### Tuning the density of HfAu2 (I4/mmm) through the pressure

Our aim is a density of 17.35 g/cm³ for HfAu2 (I4/mmm), within 0.04 g/cm³, by choosing the pressure. We find the right setting through r2SCAN calculations done with VASP. Only the following settings can be computed: 0, 2, 4 and 8 GPa.

We begin at 8 GPa, which gives 18.09 g/cm³.

The result is too high. Physics helps with the next choice here: pressure raises the density. Following this, we move to 4 GPa, which gives 17.73 g/cm³.

Fitting a straight line to the last two points, we expect the target at roughly -0.2 GPa. The closest available choice, 0 GPa, yields 17.35 g/cm³.

With this, the target of 17.35 g/cm³ is met within the tolerance, and we stop.